### Controlling the uniaxial stress of SiGe (Cm) by strain along [010] under uniaxial stress

Calculations with Tersoff in LAMMPS serve to find the strain along [010] under uniaxial stress that brings the uniaxial stress of SiGe (Cm) to 3.6 GPa, to within 0.3 GPa. Calculations are available only at -2.4, -1.2, +1.2 and +2.4 %, so the answer must be chosen from these settings.

In the first run, at +1.2 %, the value obtained is 1.7 GPa. It is known that more stretching needs more tensile stress. The present value is too low, so the search moves to +2.4 % and obtains 3.5 GPa. The target of 3.6 GPa is thereby reached within the tolerance, after two runs in total.